### Searching silicon-doped crystals that contain nitrogen for a target change in volume per atom

Which of 12 silicon-doped crystals that contain nitrogen has a change in volume per atom of -1.237 %, within 0.200 %? We calculate the change in volume per atom one candidate at a time with r2SCAN in VASP 6.6.1.

The following table gives the distance to the site's neighbours of the candidates, taken from earlier calculations.

```
candidate,crystal structure,defect,mean distance to neighbours (Å)
Al2GaInN4,P-42m,"Si-doped, cell of 32 atoms",1.788
ScGaN2,P3m1,"Si-doped, cell of 36 atoms",1.800
Al3Ga2In3N8,P3m1,"Si-doped, cell of 48 atoms",1.795
GaIn3N4,P3m1,"Si-doped, cell of 32 atoms",2.433
Sc3AlN4,I4/mmm,"Si-doped, cell of 32 atoms",2.150
GaAlN2,P3m1,"Si-doped, cell of 36 atoms",1.773
AlBPN,P3m1,"Si-doped, cell of 36 atoms",1.778
InN,wurtzite,"Si-doped, cell of 36 atoms",2.474
Al4PN3,Pm,"Si-doped, cell of 32 atoms",2.312
Al2B3N5,R3m,"Si-doped, cell of 40 atoms",1.716
Sc3InN4,I4/mmm,"Si-doped, cell of 32 atoms",2.104
B2PN,P-4m2,"Si-doped, cell of 32 atoms",2.012
```

Earlier results for silicon-doped crystals that contain nitrogen suggest a rule of thumb. If the distance to the site's neighbours is larger, the change in volume per atom is mostly larger as well, and this steers the search. We begin with Si-doped Al3Ga2In3N8 and obtain a change in volume per atom of -0.461 %. Since the value is too high, we try Si-doped Al2B3N5, which has a smaller distance to the site's neighbours (1.716 Å). It gives -1.232 %. This crystal meets the target of -1.237 %, so the search ends after two runs.